**Biaxial strain in the (010) plane as a means of setting the in-plane stress of CaZn3O4 (Amm2)**

The aim here is to find the biaxial strain in the (010) plane for which CaZn3O4 (Amm2) has an in-plane stress of 2.007 GPa, within 0.400 GPa, using r2SCAN calculations in VASP. Runs are limited to -2, -1, +1 and +2 %, and no intermediate settings are available.

Starting at +2 %, we obtain 3.753 GPa. So far the value is too high. It is known that more stretching needs more tensile stress. The search therefore moves to -1 %, which gives -1.942 GPa. A straight line through the last two runs reaches the target at about +1.1 %. The nearest available setting is +1 %, which gives 1.909 GPa. This lies within the tolerance, and the search is complete after three runs in total.